We search 8 films that contain tantalum for a surface energy of 1.0 J/m², within 0.1 J/m². One candidate is calculated at a time, with MACE-MPA-0 in MACE 0.3.16. Earlier calculations provide the mean nearest-neighbour distance for all candidates, as listed here.

| candidate | crystal structure | film | mean nearest-neighbour distance (Å) |
|---|---|---|---|
| TaP(11-20) | WC type | 8.3 Å | 2.506 |
| TaIrSi(010) | Pnma | 7.6 Å | 2.472 |
| TaFeP(010) | Pnma | 3.5 Å | 2.365 |
| TaNbN2(10-10) | P-3m1 | 5.0 Å | 2.108 |
| TaNbAl2Fe4(11-20) | R-3m | 6.3 Å | 2.507 |
| TiTaO4(100) | I-4m2 | 5.9 Å | 1.906 |
| TaWN2(11-20) | P3m1 | 7.7 Å | 1.969 |
| TaC(001) | rock salt | 8.9 Å | 2.164 |

The search relies on a rule for films that contain tantalum. From earlier results, those with a larger mean nearest-neighbour distance mostly show a higher surface energy.

Candidate 1 is TaFeP(010), with a result of 2.4 J/m². The result is above the target. Next is TaWN2(11-20), whose mean nearest-neighbour distance is smaller, at 1.969 Å. It gives 1.0 J/m². This crystal meets the target of 1.0 J/m². The search ends here.